The task for SiS2 (Ibam) is to find the isotropic strain that brings its minimum direct gap to 3.42 eV, within 0.01 eV, using PBE calculations in the unnamed plane-wave code. Of all possible settings, only -5, -1.15, -0.92 and 0 % can be used in a run.

Starting point -1.15 % yields 3.38 eV. The value lies below the target. Since one run cannot tell which direction helps, a second is made at 0 %, with 3.42 eV. This meets the tolerance. Search finished.